Finding the strain along the line at right angles to a shortest lattice vector under uniaxial stress for a target minimum direct gap in HfSe2 (single layer)

The question is at which strain along the line at right angles to a shortest lattice vector under uniaxial stress the minimum direct gap of HfSe2 (single layer) reaches 2.30 eV, within 0.01 eV. Calculations with HSE06@PBE in GPAW answer it. All structures had already been relaxed with LDA. This is a different method from the one used for the values. Runs can be carried out at 0, +0.8, +1.6 and +2.4 % and at no other settings.

At +2.4 %, the first run gives 2.18 eV.

The first run was made at a setting at one end of the range, and its value was too low, so only settings on one side remain. The next run therefore uses +1.6 %, which gives 2.24 eV.

A straight line through the two latest runs suggests about +0.80 %. The run is made at +0.8 %, the closest available setting. It gives 2.30 eV.

The result falls inside the tolerance. The search is complete.